### Picking out a crystal with the right density from crystals of three elements

Our goal is a crystal with a density of 2.236 g/cm³, within 0.200 g/cm³, chosen from 13 crystals of three elements. The calculations use PBEsol+D3(BJ) in VASP 6.6.1, and we run them for one candidate at a time.

Before we start, it helps to look at the known mean atomic mass of each candidate, listed below.

| candidate | structure | mean atomic mass (u) |
|---|---|---|
| SrZrO3 | cubic perovskite | 45.4 |
| TiNF | Pmmn | 27.0 |
| GaHO2 | Pmn2_1 | 25.7 |
| CaAuSi | P-6m2 | 88.4 |
| RbBH4 | F-43m | 16.7 |
| KTaO3 | cubic perovskite | 53.6 |
| Cs2SnBr6 | Fm-3m | 96.0 |
| MgZn2O3 | P-3m1 | 33.8 |
| TlCu2S2 | I4/mmm | 79.1 |
| BaTiO3 | P1 | 46.6 |
| Cs3GaF6 | Fm-3m | 58.2 |
| CdSnTe2 | R-3m | 121.6 |
| KMgF3 | cubic perovskite | 24.1 |

Earlier results for crystals of three elements show that those with a higher mean atomic mass mostly have a higher density as well. We can use this to guide our choice among the candidates.

The first candidate is KTaO3. Its density comes out as 7.116 g/cm³. To bring the value down, a crystal with a lower mean atomic mass is needed. RbBH4, with a mean atomic mass of 16.7 u, gives 2.195 g/cm³. RbBH4 meets the target with 2.195 g/cm³. The search took two runs.